Target: a Debye temperature of 344 K ± 1 K for Ge (diamond). Parameter varied: biaxial strain in the (001) plane. Method: PBEsol, Quantum ESPRESSO. Calculations can be carried out at the following settings only: -2.4, -1.2, 0, +1.2 and +2.4 %.

Run 1, at 0 %, gives 349 K.

With the result above the target and only one point available, a probe at +1.2 % follows and yields 345 K.

With this result inside the tolerance, the search is concluded.